This part of the work searches over pressure for CoPd (R-3m) until its Fermi velocity matches 3.63 ×10⁵ m/s to within 0.01 ×10⁵ m/s, using PBEsol calculations in VASP. We can carry out the calculations at 0, 1.5, 3, 4.5 and 6 GPa, and at no other settings.

The first run, at 0 GPa, gives 3.55 ×10⁵ m/s. A value that is too low from the very end of the range narrows things down to one side. Our next run therefore used 3 GPa, and it returned 3.60 ×10⁵ m/s. The linear estimate from the two most recent runs is about 4.8 GPa, so we went to the nearest available setting, 4.5 GPa. That gives 3.63 ×10⁵ m/s. That result falls inside the tolerance, which completes the search.